Calculations with PBEsol in VASP are used to determine the share of As replaced by P at which CaAs3 (C2/m) has a density of 4.641 g/cm³, within 0.100 g/cm³. Because the runs were restricted to 0, 16.7, 66.7, 83.3 and 100 %, intermediate settings are not considered here.

The first run, at 83.3 %, gives 3.256 g/cm³. A second run at 66.7 % serves to find the direction, as the first value is too low. This run yields 3.623 g/cm³. The last two runs, joined by a straight line, point to roughly 21 %. Since 16.7 % is the nearest setting available, it is calculated next and gives 4.632 g/cm³. Since the target of 4.641 g/cm³ is met within the tolerance, the search stops here.